Goal: a lattice parameter a of 3.5994 Å for Ta4PtSnC4 (P3m1), within 0.0010 Å, by choosing the pressure. Method: LAK, run in VASP. Runs are available only at 0, 1.5, 3 and 4.5 GPa.

First run: at 0 GPa, the result is 3.6084 Å. At this point the value is too high. A known fact helps here: pressure usually shortens the lattice parameters. It points the search toward 1.5 GPa. The value for 1.5 GPa is 3.5992 Å. This meets the target within the tolerance. The search took two runs.